## Adjustment of pressure toward a set lattice parameter c for SiGe5N8 (Pm)

At which pressure does the lattice parameter c of SiGe5N8 (Pm) come to 8.00 Å, within 0.01 Å? This was answered with PBE calculations in CP2K. Runs were possible only at 0, 5, 10 and 20 GPa.

At 0 GPa, the first run gave 8.07 Å.
The last value came out too high. As pressure usually shortens the lattice parameters, the appropriate side was clear, and 5 GPa produced 8.00 Å.
As this lay within the tolerance, the search stopped here, having used two runs.